This entry finds the pressure at which the elastic constant C44 of InAg3 (Cu3Au type) reaches 63.1 GPa, within 0.9 GPa. Calculations with PBEsol in VASP 6.6.1 supply each value. Only the settings 0, 2.5, 5 and 7.5 GPa are available for this search.

The first run, at 0 GPa, gives 45.9 GPa. The opening run takes the outermost setting and falls short of the target. No setting lies further out, so the next candidate is 2.5 GPa. It gives 51.9 GPa. A linear estimate from the last two runs puts the target near 7.2 GPa. The run at 7.5 GPa, the closest setting available, gives 63.0 GPa. This result is close enough to 63.1 GPa, and the search ends after three runs.